Screening crystals of space group P6_3mc for a target band gap

You want to know which of 11 crystals of space group P6_3mc comes to a band gap of 2.0 eV, give or take 0.1 eV. I work through them one at a time with PBEsol in GPAW. These values use structures that I first relax with r2SCAN. Each candidate's mean atomic mass, already known beforehand, is in the table below.

```json
[
  {"candidate": "TaSiC2", "mean atomic mass (u)": 58},
  {"candidate": "ZnS", "mean atomic mass (u)": 49},
  {"candidate": "SnC", "mean atomic mass (u)": 65},
  {"candidate": "Cd2SeS", "mean atomic mass (u)": 84},
  {"candidate": "ZnSe", "mean atomic mass (u)": 72},
  {"candidate": "HfSiC2", "mean atomic mass (u)": 58},
  {"candidate": "MgS", "mean atomic mass (u)": 28},
  {"candidate": "SiC", "mean atomic mass (u)": 20},
  {"candidate": "NaSnP", "mean atomic mass (u)": 58},
  {"candidate": "ZrC", "mean atomic mass (u)": 52},
  {"candidate": "CdHClO", "mean atomic mass (u)": 41}
]
```

The choice follows a trend from earlier results for crystals of space group P6_3mc: a higher mean atomic mass mostly comes with a smaller band gap.

CdHClO goes first, at 2.4 eV. The value is too high. Next is ZnS, with a higher mean atomic mass of 49 u, and it gives 2.0 eV. The search ends with ZnS at 2.0 eV, after two runs.